## Worked exercise: finding the biaxial strain in the (001) plane that gives ZrCrN2 (P4/mmm) a chosen volume per atom

We want the biaxial strain in the (001) plane at which ZrCrN2 (P4/mmm) has a volume per atom of 11.14 Å³. A deviation of up to 0.02 Å³ is acceptable. The calculations use PET-OMat-S in UPET 0.3.1. The calculations are limited to the settings 0, +0.75, +1.5 and +2.25 %.

Step 1: run at +2.25 %. The value is 11.28 Å³. We have a value that is too high. It is known that stretching a crystal usually gives it more volume. That points the search toward +0.75 %. With +0.75 % we obtain 11.03 Å³.

We draw a straight line through the last two results. It meets the target near +1.41 %. We run at +1.5 %, the closest setting, and get 11.15 Å³. The value matches the target within the tolerance. The search is complete after three runs.